At which strain along [100] under uniaxial stress does the density of Sc2AlGaB2N6 (Cm) come to 3.95 g/cm³, give or take 0.01 g/cm³? We answer this with PET-MAD-S 1.6 runs in UPET. The available settings are limited to -2, -1, 0, +1 and +2 %, and the answer must be sought among these.

Run 1 at 0 % gives 3.93 g/cm³. With the value too low and knowing that stretching a crystal usually lowers its density, we step over to −2 %. That run gives 3.97 g/cm³. Drawing a straight line through the last two points puts the target near −1.0 %. So next is −1 %: 3.95 g/cm³. That is within the tolerance, so the search stops here after three runs.